Among 12 crystals that contain ruthenium, I searched for one with a formation energy within 0.080 eV/atom of -0.965 eV/atom, calculating the candidates one at a time with SevenNet-0 in SevenNet 0.13.0. I start from the mean nearest-neighbour distances obtained in earlier calculations, which the table below gives for each candidate.

| candidate | structure | mean nearest-neighbour distance (Å) |
|---|---|---|
| Co2CuRu | C2/m | 2.52 |
| NiPdRuSi6 | I4mm | 2.38 |
| RhRu | P2/m | 2.67 |
| Co4Rh3Ru5 | C2 | 2.57 |
| TiRu3O8 | Immm | 1.97 |
| Sr2TiRuO6 | P4/mmm | 2.12 |
| RuPbO3 | cubic perovskite | 2.17 |
| Au4Ru | R-3m | 2.80 |
| Ba2NaRuO6 | Fm-3m | 2.16 |
| Hf2Ru2AsP | P-6 | 2.53 |
| TaNbCo3Ru3 | P-4m2 | 2.65 |
| Ni2Pt3Ru | C2/m | 2.65 |

For crystals that contain ruthenium, earlier results indicate that a larger mean nearest-neighbour distance mostly goes with a higher formation energy, and I chose the candidates with this in mind.

A first run for NiPdRuSi6 gives -0.390 eV/atom.

Too high, so I looked for a smaller mean nearest-neighbour distance and took RuPbO3 (2.17 Å). The result is -0.928 eV/atom.

This crystal is the one I was looking for.